The question is which of 9 crystals that contain scandium has an effective hole mass of 0.245 mₑ, within 0.040 mₑ. We calculate the effective hole mass one candidate at a time, with GLLB-SC in GPAW 26.7.0. The structures used here were not relaxed with the same method. They had been relaxed earlier with r2SCAN+rVV10. For each candidate the band gap is known from earlier calculations, and the values are as follows.

```
candidate   structure  band gap (eV)
ScGeBi3S7        P3m1            1.7
ScGe2BiTe5       P3m1            1.1
ScPbPCl2        P-6m2            2.6
ScGeBi3Se7       P3m1            1.3
ScGe2SbSe5       P3m1            1.1
ScGe2SbS5        P3m1            1.3
ScGeBi3Te7       P3m1            1.4
Sc2Ge2S5        P-3m1            1.5
ScGe2SbTe5       P3m1            0.8
```

Earlier results for crystals that contain scandium show that those with a larger band gap mostly have a larger effective hole mass, and this guides the choice. First we calculate ScGe2SbTe5 and obtain 0.166 mₑ. The result falls short of the target. Next comes ScGe2BiTe5, with a larger band gap of 1.1 eV, and it gives 0.251 mₑ. That matches the target of 0.245 mₑ, so this crystal is the one sought.